This entry searches 8 crystals that contain zinc for a minimum direct gap of 2.801 eV, allowing a deviation of 0.060 eV. Each candidate is calculated separately with r2SCAN in VASP 6.6.1.

Listed below is the formation energy of each candidate, as found in earlier calculations.

\begin{tabular}{lr}
\hline
candidate & formation energy (eV/atom) \\
\hline
Mg2Zn2SeS3 (R3m) & -1.27 \\
MgZnHgTe3 (Cm) & -0.59 \\
TiZnCu2Se4 (I-42m) & -0.72 \\
Mg5ZnO6 (Cmmm) & -2.80 \\
Mg3Zn2Cd3Te8 (Pm) & -0.74 \\
Rb4ZnAsP (R3m) & -0.53 \\
Sr2ZnMoO6 (I4/m) & -2.63 \\
ZnGaIn3CdO8 (R3m) & -1.77 \\
\hline
\end{tabular}

For crystals that contain zinc, previous results indicate that the minimum direct gap is mostly smaller where the formation energy is higher. The choice of the next candidate is based on this trend. The first candidate is TiZnCu2Se4, for which the minimum direct gap comes out as 0.766 eV. Being too low, this result points to a crystal with a lower formation energy. The choice falls on ZnGaIn3CdO8 (−1.77 eV/atom), which yields 1.779 eV. The value lies below the target. The search therefore turns to Sr2ZnMoO6, whose formation energy of −2.63 eV/atom is lower, and obtains 2.769 eV. Since this result is within the tolerance, the crystal in question is the one looked for.